Using VASP with PBEsol, we search for the biaxial strain in the (001) plane that brings the in-plane stress of SiO2 (C222_1) to −1.23 GPa within 0.10 GPa. Runs can be carried out only at -2, -1, +1 and +2 %, with no intermediate settings.

The search begins at +2 %, with a result of 1.14 GPa. +1 % is chosen next because the value is too high and more stretching needs more tensile stress. This run gives 0.59 GPa. A straight line through the last two runs reaches the target at about −2.3 %. The nearest available setting, −2 %, gives −1.19 GPa. The result is close enough to the target of −1.23 GPa, so no further runs are needed.